ScOF (P2_1/c): biaxial strain in the (001) plane required for a given band gap

The biaxial strain in the (001) plane at which the band gap of ScOF (P2_1/c) equals 4.43 eV, to within 0.02 eV, is found by calculations in Quantum ESPRESSO with PBEsol. Only the following settings are available for calculation: -1, 0, +1 and +2 %.

A first calculation at 0 % returns 4.55 eV. Since the value exceeds the target and one run gives no direction, the next run is at −1 %. The result is 4.56 eV.

Moving away from the target. Reversing to +1 % yields 4.48 eV. The linear estimate from the last two runs is about +2.3 %. The next run is at the nearest setting, +2 %, and gives 4.39 eV. The search ends without a match. The neighbouring settings +1 % and +2 % give results on either side of 4.43 eV, and both lie outside the tolerance. The nearer of the two is +2 % (4.39 eV). Linear interpolation places the target at about +1.6 %.